Setting the mean nearest-neighbour distance of PdPt3 (Cu3Au type) by varying the shear strain between [110] and [001]

The task is to find the shear strain between [110] and [001] at which PdPt3 (Cu3Au type) has a mean nearest-neighbour distance of 2.7507 Å, to within 0.0020 Å. Each run uses EAM in LAMMPS. Runs can only be done at 0, +1.2, +2.4 and +3.6 %. Nothing in between is available.

At +3.6 %, the first calculation yields 2.7275 Å. Run 1 was at an end of the available range. The value was too low. The search continues on the one remaining side. Setting +1.2 % gives 2.7509 Å. That is close enough to the target of 2.7507 Å, so the search stops here after two runs.